# Search among crystals that contain cadmium for a target effective hole mass

An effective hole mass of 0.255 mₑ, within 0.060 mₑ, is the target of this search among 9 crystals that contain cadmium. For each candidate, the effective hole mass is obtained from a separate LDA calculation in SIESTA.

Values of band gap from earlier calculations are given for each candidate in the following table.

```
candidate	structure	band gap (eV)
ZnCd2HgS4	Pc	0.8
CdZnS2	P6_3mc	1.4
Cd5HgTe6	P3m1	0.4
Al2CdTe4	I-4	1.7
MgCdF4	P4/mmm	3.8
CdHg3I8	Pmm2	1.3
Zn4CdSe2S3	R3m	1.4
Mg4CdO5	Immm	2.4
ZnCd3Te3Se	R3m	0.4
```

Candidates are selected using a trend found in earlier results for crystals that contain cadmium: those with a larger band gap mostly have a larger effective hole mass.

For CdZnS2, the first candidate, the calculated effective hole mass is 0.380 mₑ.

The last result exceeds the target. A candidate with a smaller band gap is therefore calculated: CdHg3I8 (1.3 eV), which yields 0.442 mₑ.

Contrary to expectation, CdHg3I8 gives a value further from the target. This indicates that the band gap is not all that counts, and further candidates are considered. A smaller band gap is sought in the next candidate because the last result lies above the target. This leads to ZnCd2HgS4, with 0.8 eV, which gives 0.249 mₑ.

With this result inside the tolerance, the crystal is identified as the one sought, after three runs.